## Finding the thickness of a film with (100) faces that gives GaTlSe2 (I4/mcm) the wanted electron affinity

I want to know at which thickness of a film with (100) faces the electron affinity of GaTlSe2 (I4/mcm) comes to 4.91 eV, within 0.02 eV. To find out, I run r2SCAN calculations in VASP. I can only run the calculation at the following settings: 4, 8, 11.9 and 15.9 Å.

I start with a run at 15.9 Å and obtain 5.00 eV.

At the extreme setting I started from, the result was too high. With just one direction left open, 8 Å is next, and it gives 4.90 eV. That meets the tolerance, and the search is complete.